# Finding the strain along [0001] under uniaxial stress that gives ZnSiS3 (R3c) the wanted band gap

I want to find the strain along [0001] under uniaxial stress at which ZnSiS3 (R3c) has a band gap of 0.269 eV, to within 0.010 eV. The runs use RPBE in VASP. The crystal structures had been relaxed with PBE before these calculations. The setup allows runs at -1, 0, +1 and +2 %, with no settings in between or beyond these.

Starting at +1 %, the calculation gives 0.351 eV. The value is too high, but one point does not show the direction. I try -1 % next, which gives 0.502 eV.

The straight line through the two latest points crosses the target at roughly +2.1 %. At +2 %, the nearest setting, the value is 0.272 eV. The result is within the tolerance, so no further runs are needed. The search took three runs in total.